**Finding the biaxial strain in the (0001) plane that gives LaHg2 (P6/mmm) a target volume per atom**

The target here is a volume per atom of 25.58 Å³ for LaHg2 (P6/mmm), accepted within 0.02 Å³. Runs at different values of the biaxial strain in the (0001) plane are calculated with PBEsol in CP2K 2026.2 until one meets it. Calculations are possible at -3, -2, -1 and 0 %. Settings in between these values are not covered.

At 0 %, the first calculation gives 25.68 Å³. So far the value is too high. It is known that stretching a crystal usually gives it more volume, and this points to -2 % as the next setting. The run there returns 25.47 Å³. The last two results define a straight line that reaches the target at about -1.0 %. Since the closest setting available is -1 %, the next run uses it and gives 25.59 Å³. The search is complete after three runs, because this value is within the tolerance.